Which of 9 crystals that contain tantalum has a density of 11.607 g/cm³, within 0.200 g/cm³? The density is calculated for one candidate at a time with optB86b-vdW in VASP.

Known values of mean atomic mass for the candidates are listed in the following table.

```
candidate	mean atomic mass (u)
TaMoC2 (P4/mmm)	75.23
Ta2Al5Rh (P4/mmm)	74.97
Ta4Al3Ru (Im-3m)	113.23
TaNb3N4 (P-6m2)	64.46
TaNbC2 (P4/mmm)	74.47
TaW2MoS8 (Pmm2)	75.09
Ta2NbCN2 (P3m1)	82.47
TiTaAl5W (P4/mmm)	68.45
Ta2WN3 (Amm2)	97.96
```

In earlier results for crystals that contain tantalum, the mean atomic mass and the density mostly rise together, so that a higher mean atomic mass tends to accompany a higher density. This informs the choice of candidate.

TaNbC2 is calculated first. Its density is 10.995 g/cm³. Being too low, the last result points to a higher mean atomic mass. TaMoC2, with 75.23 u, is calculated next and gives 11.626 g/cm³. This candidate satisfies the target within the tolerance, which completes the search after two runs.